Here 13 crystals that contain gallium are checked one at a time for a Young's modulus of 86 GPa, to within 9 GPa, using r2SCAN in the unnamed code.

From earlier calculations, we already know the formation energy of every candidate. The table lists them.

```
candidate       structure  formation energy (eV/atom)
GaAlAs2            P4/mmm                       -0.15
Ga2Au        antifluorite                       -0.23
Ti2AlGa              Pmmm                       -0.50
AlGaRu2           Heusler                       -0.52
GaInAs2              P3m1                       -0.38
ZnAlGaSiAs4           I-4                       -0.41
Al4GaCo5           P4/mmm                       -0.47
GaAs          zinc blende                       -0.46
Sc5GaN6             P-6m2                       -1.76
Ga4GeSb2Se          I-42m                       -0.27
Ba2GaSbO6          P4/mmm                       -2.39
AlGa2In3N6           P3m1                       -0.44
Ga2CuAgSe4            I-4                       -0.55
```

Among crystals that contain gallium, a higher formation energy has mostly gone with a lower Young's modulus in earlier results. That guides the choice here.

1. The search opens with Ti2AlGa, whose Young's modulus is 200 GPa.
2. Since the result is too high, we turn to GaAlAs2, which has a higher formation energy (-0.15 eV/atom). It gives 73 GPa.
3. Drawing a straight line through the last two results, the target should lie near a formation energy of -0.19 eV/atom. The closest remaining candidate is Ga2Au (-0.23 eV/atom), which gave 52 GPa.
4. Against the rule of thumb, Ga2Au ends up further from the target. The formation energy is not the only thing that matters here. Since the result is too low, we turn to Al4GaCo5, which has a lower formation energy (-0.47 eV/atom). It gives 320 GPa.
5. By a linear estimate, the target needs a formation energy of about -0.26 eV/atom. Among the remaining crystals, Ga4GeSb2Se is closest at -0.27 eV/atom. Its result is 85 GPa.

This is the one. No further candidates are needed.